To find a crystal with an electron affinity of 4.56 eV, within 0.10 eV, among 12 films with (100) faces, the candidates are calculated successively with HSE06 in the unnamed code. These calculations start from structures that had already been relaxed with r2SCAN.

For each candidate, the band gap has been determined in earlier calculations. These values are collected below.

```
candidate,crystal structure,film,band gap (eV)
CuSbS2(100),Pnma,12.0 Å,0.938
BaSrCa2Sb2O(100),I4mm,4.8 Å,1.123
Sr2Ca2BiSbO(100),I4mm,4.8 Å,0.956
ZrTiO4(100),Pmma,9.7 Å,3.791
In2AgAsSe2(100),I-4m2,10.7 Å,0.200
La2SbTe3(100),P4/nmm,8.8 Å,0.630
Cu2GeS3(100),Imm2,9.4 Å,1.004
ZnHg2TeS2(100),Imm2,8.6 Å,2.035
Li2MgZrO4(100),I-4m2,10.5 Å,4.704
KLaTiO4(100),P4/nmm,7.6 Å,4.395
MgGa2SiN4(100),I-42m,9.1 Å,0.989
Mg4NiO5(100),C2/m,12.8 Å,0.453
```

Among films with (100) faces, a larger band gap has in earlier results mostly gone together with a smaller electron affinity. The search draws on this tendency.

BaSrCa2Sb2O(100) is calculated first and gives 1.50 eV. This result is too low, so a crystal with a smaller band gap is taken next: Mg4NiO5(100), with a band gap of 0.453 eV. It gives 3.62 eV. The result lies below the target. A candidate with a smaller band gap is therefore selected, namely In2AgAsSe2(100), at 0.200 eV, and its calculation yields 4.59 eV. With this value, the crystal meets the target of 4.56 eV and the search is complete after three runs.